Dependence of the band gap of ZnCdBr2Cl2 (Cm) on biaxial strain in the (100) plane

The target is a band gap of 3.626 eV ± 0.010 eV for ZnCdBr2Cl2 (Cm). The biaxial strain in the (100) plane is varied, and each setting is evaluated with r2SCAN+D3(BJ) in VASP. Only the settings 0, +1, +2 and +3 % can be used for the runs.

The first setting tested was 0 %, giving 3.752 eV. The first run was made at the extreme end of the available settings, and its result was too high. Only settings on one side therefore remain, and +1 % was taken next. It gave 3.699 eV. A linear estimate from the last two results places the target near +2.4 %. The closest available setting is +2 %, which gave 3.631 eV. This is within the tolerance of the target, and the search was ended after three runs.